The exercise asked which of 14 crystals of space group Cmcm had a formation energy of -1.066 eV/atom, within 0.070 eV/atom. The formation energy was calculated with PBEsol in the unnamed code, one candidate at a time.

From earlier calculations, the mean nearest-neighbour distance was available for all candidates, as shown here.

| candidate | mean nearest-neighbour distance (Å) |
|---|---|
| HfTi2AlN | 2.24 |
| Y2TlCuS4 | 2.55 |
| MnPbO2 | 1.99 |
| Al2SiO5 | 1.78 |
| Ca2InN | 2.49 |
| FeNi6Pt | 2.47 |
| Fe4Se3F5 | 2.08 |
| ThAl4Co | 2.56 |
| Pt2W | 2.72 |
| ScZnPd | 2.66 |
| CaSeO4 | 1.77 |
| VBiSe4 | 2.34 |
| SrZnSO | 2.22 |
| Ti2V | 2.61 |

Among crystals of space group Cmcm, earlier results showed that the formation energy was mostly higher where the mean nearest-neighbour distance was larger. The search followed this trend.

The search started with VBiSe4. Its formation energy was -0.287 eV/atom. The last value exceeded the target, so Fe4Se3F5, with its smaller mean nearest-neighbour distance of 2.08 Å, was calculated next, giving -1.048 eV/atom. This crystal met the target within the tolerance, and the search ended after two runs.